**Which pressure gives SrMg (CsCl type) the wanted mean nearest-neighbour distance**

Search over the pressure for SrMg (CsCl type), target mean nearest-neighbour distance 3.5800 Å, tolerance 0.0100 Å. Method PET-MAD-S 1.6, program UPET 0.3.1. Settings that can be run are limited to 0, 1, 2 and 4 GPa.

The first calculation, at 0 GPa, yields 3.6506 Å.
So far the value is too high. The next run uses 2 GPa, chosen because pressure usually brings the atoms closer together. It gives 3.5338 Å.
The last two runs, joined by a straight line, put the target near 1.2 GPa. At 1 GPa, the nearest setting, the result is 3.5845 Å.
The target was 3.5800 Å, and this result is within tolerance. Done.